Selecting from crystals that contain molybdenum by formation energy

Target: formation energy of −0.942 eV/atom ± 0.020 eV/atom among 14 crystals that contain molybdenum. Candidates are calculated one by one with PBE+D3(BJ) in VASP.

Each candidate's mean atomic mass is known in advance, as follows:

```
candidate   structure  mean atomic mass (u)
WMoTe4         Pmn2_1                131.70
Mo2SeS3          Pmm2                 61.18
VWMo2S8            Cm                 56.93
MoTeSe           Pnma                100.84
ReMo3S8          Imm2                 60.88
WMoSe4           C2/m                 99.28
V2WMoS8          Pmm2                 53.18
VMo3SeS7           Cm                 53.52
Nb3MoSe3S5         Cm                 64.32
WMoSe4         P2_1/m                 99.28
Mo2Se3S         P-3m1                 76.81
ReMoSe4            Cm                 99.67
ZrMoS4           Pmma                 52.57
Re2Mo2Se7S       P3m1                 95.76
```

The choice of candidates follows a trend seen earlier for crystals that contain molybdenum. Those with a higher mean atomic mass mostly have a higher formation energy.

Run 1, Mo2SeS3: −0.921 eV/atom. Too high, so a crystal with a lower mean atomic mass is next: ReMo3S8 (mean atomic mass 60.88 u). It gives −0.855 eV/atom. ReMo3S8 went the wrong way despite its mean atomic mass, so the mean atomic mass alone does not decide. Continuing. To bring the value down, VMo3SeS7 is chosen for its lower mean atomic mass (53.52 u). Result: −0.955 eV/atom. That is within the tolerance around the target of −0.942 eV/atom, so this crystal is the answer. The search took three runs.